Crystals of space group Pm with a prescribed band gap

Calculations with LDA in GPAW 26.7.0, one candidate at a time, are to find which of 12 crystals of space group Pm has a band gap of 1.953 eV within 0.080 eV. Before these calculations, the structures were relaxed with r2SCAN.

The table gives the known mean atomic mass of each candidate.

| candidate | mean atomic mass (u) |
|---|---|
| CoNi5PdIrSi8 | 55 |
| Rb4ZnHgCl8 | 64 |
| SiGe2Sn3N8 | 46 |
| HfVNiPt5Si8 | 93 |
| Ti2Co3PtSi2 | 65 |
| Ga2AsP | 61 |
| Zr3SiGe2N8 | 40 |
| NaAgH2S2 | 33 |
| TaNbMo2As8 | 89 |
| TaNb2VO10 | 41 |
| In4PN3 | 67 |
| SiGe2SnO8 | 35 |

In crystals of space group Pm, as earlier results show, the band gap mostly falls as the mean atomic mass rises, being smaller where the mean atomic mass is higher, and the choice follows this.

For Ga2AsP, the first candidate, the band gap comes out as 0.936 eV. The result is too low, which points to a lower mean atomic mass. The next candidate is therefore Zr3SiGe2N8, with a mean atomic mass of 40 u, and it gives 1.968 eV. The result meets the target of 1.953 eV within the tolerance, so this is the crystal sought.